The task is to find the pressure at which the minimum direct gap of HfSnO4 (R-3m) reaches 2.78 eV, to within 0.01 eV. Calculations with PBEsol in Quantum ESPRESSO are used to answer it. Calculations can only be run at the following settings: 0, 2.5, 5 and 7.5 GPa.

A first calculation at 5 GPa yields 2.85 eV.

The value is above the target. With only one point the direction is unknown, so we tried 2.5 GPa, which gives 2.82 eV.

On a linear estimate the target lies at roughly -0.8 GPa, so the next run was at 0 GPa. It gives 2.78 eV.

This meets the target of 2.78 eV within tolerance. The search is complete after three runs.

For reference, all runs are tabulated below in chronological order.

| pressure (GPa) | minimum direct gap (eV) |
|---|---|
| 5 | 2.85 |
| 2.5 | 2.82 |
| 0 | 2.78 |